**Locating a crystal with a set elastic constant C12 among crystals with the rock-salt structure that contain oxygen**

Of 10 crystals with the rock-salt structure that contain oxygen, which reaches an elastic constant C12 of 152 GPa, within 4 GPa? Calculations with MACE-MPA-0 in MACE answer this, one candidate at a time.

Earlier calculations provide the formation energy listed below for each candidate.

| candidate | formation energy (eV/atom) |
|---|---|
| MgO | -2.8338 |
| ZnO | -1.4336 |
| BaO | -2.5939 |
| CdO | -1.1560 |
| SrO | -2.8589 |
| LaO | -3.0099 |
| TiO | -2.5082 |
| CaO | -3.0957 |
| EuO | -2.9314 |
| CuO | -0.5513 |

Among crystals with the rock-salt structure that contain oxygen, those with a higher formation energy have mostly had a higher elastic constant C12 in earlier results, and the search uses this.

1. The search starts with MgO, which gives 89 GPa.
2. The result lies below the target, so ZnO is tried next, as its formation energy is higher (-1.4336 eV/atom). It gives 153 GPa.

ZnO meets the target with 153 GPa, after two runs.